The lattice parameter a of AgCl (rock salt) should come to 5.5536 Å, give or take 0.0040 Å. We vary the share of Ag replaced by Na and compute the lattice parameter a with PBE+D3(BJ) in CP2K 2026.2. The available settings are 0, 25, 50 and 100 %. No other settings can be run.

At 0 %, the first run gives 5.5273 Å. After a first run at the end of the range that came out too low, only one direction is left. 25 % gives 5.5447 Å.

That is closer, but not there yet. Going further, to 50 %, gives 5.5647 Å. Neighbouring settings 25 % and 50 % bracket the target of 5.5536 Å. Neither result is close enough. The nearer one is 25 %, with 5.5447 Å. A straight line between them meets the target at about 36 %.